Which of 13 crystals of space group I4mm has a maximum zone-centre phonon frequency without LO shift of 611.6 cm⁻¹, within 20.0 cm⁻¹? To find out, I calculated the maximum zone-centre phonon frequency without LO shift with PET-OMat-S in UPET 0.3.1 for one candidate after another.

Here are the candidates with their mean nearest-neighbour distance, as found in earlier calculations:

```
candidate	mean nearest-neighbour distance (Å)
Ti3NbMoN5	2.1175
WSnSe5	2.4690
GaFeMo	2.5230
HgPb2Te2Se	3.0534
MnFeCo	2.4528
Fe2NiPt2	2.5136
LaNi2SiSn	2.5316
BaCuSn3	2.8739
Al4CoNiPt2	2.5365
Hf4Mo3C3N4	2.1782
Fe2Co2Pd3	2.5573
Al3NiRu	2.5310
VW2Si5Ge	2.5945
```

I chose candidates using a trend from earlier results for crystals of space group I4mm. Within this group, a larger mean nearest-neighbour distance is mostly accompanied by a lower maximum zone-centre phonon frequency without LO shift. First I calculated Al4CoNiPt2 and got 341.1 cm⁻¹. Since the result was too low, the next candidate needed a smaller mean nearest-neighbour distance. I chose Ti3NbMoN5, with 2.1175 Å, and got 619.6 cm⁻¹. That matches the target of 611.6 cm⁻¹ within the tolerance, which makes this crystal the one sought. The search took two runs.